Using MACE-MPA-0+D3(BJ) in MACE, we calculated the formation energy of one candidate at a time, looking among 12 crystals of space group Cm for a value of −2.268 eV/atom within 0.090 eV/atom. Each candidate's mean nearest-neighbour distance had been calculated earlier. The values were as follows.

```
candidate       mean nearest-neighbour distance (Å)
Ba2CuAgO3                                     2.080
Zn5CdSe2S4                                    2.367
HfIn4Si2GeO14                                 1.805
Mg2ZrHfTi2O10                                 1.963
HfIn2GeO7                                     1.898
Mg2Cd6Te3Se4S                                 2.621
Zn3Al2GaTl3O12                                1.974
ScGaO3                                        1.949
YAlGaN3                                       1.965
GaAlP2                                        2.357
Cd3HgBr3Cl5                                   2.700
Ga3SbAsP                                      2.426
```

For crystals of space group Cm, earlier results indicated that a larger mean nearest-neighbour distance mostly went with a higher formation energy. We used this to choose among the candidates. For the first candidate, HfIn4Si2GeO14, the calculation gave −2.361 eV/atom. The last value fell short of the target, so HfIn2GeO7, with its larger mean nearest-neighbour distance of 1.898 Å, was calculated next, giving −2.281 eV/atom. This crystal met the target within the tolerance, and the search ended after two runs.